Searching point defects in crystals that contain sulfur for a given change in volume per atom

Of 8 point defects in crystals that contain sulfur, one is sought whose change in volume per atom is 2.53 %, within 0.20 %. Runs use MACE-MPA-0+D3(BJ) in MACE, one candidate after another. Earlier calculations give the distance to the site's neighbours of each candidate, as listed below.

| candidate | crystal structure | defect | mean distance to neighbours (Å) |
|---|---|---|---|
| PtSnS4 | P3m1 | In-doped, cell of 36 atoms | 2.6059 |
| W4SeS7 | P3m1 | Sb-doped, cell of 48 atoms | 2.7599 |
| Sr2SnS4 | Ama2 | 12.5% Cl | 2.9341 |
| Hf2SeS3 | P3m1 | Sc-doped, −1.5% biaxial strain in the (0001) plane, cell of 24 atoms | 2.5478 |
| Mo4Se5S3 | Cm | Sb-doped, cell of 24 atoms | 2.6574 |
| PtSnSeS3 | P3m1 | Bi-doped, −0.8% biaxial strain in the (0001) plane, cell of 24 atoms | 3.0346 |
| In2SeS | P-6m2 | Zn-doped, cell of 32 atoms | 2.5292 |
| ZrSnS4 | P-3m1 | V-doped, cell of 24 atoms | 2.4276 |

Earlier results suggest a rule for point defects in crystals that contain sulfur. Those with a larger distance to the site's neighbours mostly show a larger change in volume per atom, and the next candidate is picked accordingly.

The first candidate is In-doped PtSnS4, with a change in volume per atom of -0.91 %. Since the value is too low, Sr2SnS4 with 12.5% Cl is chosen for its larger distance to the site's neighbours of 2.9341 Å. Its result is 3.17 %. That is too high, so next comes a crystal with a smaller distance to the site's neighbours: Sb-doped W4SeS7, at 2.7599 Å. It gives 0.14 %. The search has come to an end with no match for 2.53 %. Judging by the results and the rule behind the search, the distance to the site's neighbours ought to be between 2.7599 Å and 2.9341 Å. None of the untried candidates sits in that band. Of those tried, Sr2SnS4 with 12.5% Cl was nearest, with 3.17 %.